# Tuning the lattice parameter a of In2SbP (R3m) by share of In replaced by Cd

This search finds the share of In replaced by Cd for which In2SbP (R3m) reaches a lattice parameter a of 4.45 Å, with a tolerance of 0.01 Å. Runs use PBE in the unnamed plane-wave code. Runs are possible only at 0, 7.14, 12.5 and 25 %.

The first run, at 7.14 %, gives 4.41 Å. This is too low, and one run does not show which direction raises it. A second run at 25 % gives 4.33 Å. Moving to the other side, a run at 0 % yields 4.45 Å. That meets the target within the tolerance. The search stops here after three runs.

Below, the runs appear in the order in which they were made, with their results.

| share replaced (%) | a (Å) |
|---|---|
| 7.14 | 4.41 |
| 25 | 4.33 |
| 0 | 4.45 |